Finding the pressure that gives MoS2 (R3m) a target maximum zone-centre phonon frequency without LO shift

This workflow looks for the pressure that brings the maximum zone-centre phonon frequency without LO shift of MoS2 (R3m) to 467 cm⁻¹, with a tolerance of 1 cm⁻¹. The calculations use PBE+D3(BJ) in VASP 6.6.1. Only the settings 0, 2, 4 and 6 GPa can be computed.

The first run, at 0 GPa, gives 463 cm⁻¹. With the first run at the edge of the available settings already too low, the search can only continue in one direction. It proceeds to 2 GPa, where the result is 467 cm⁻¹. With this result inside the tolerance, the workflow stops, having used two runs in total.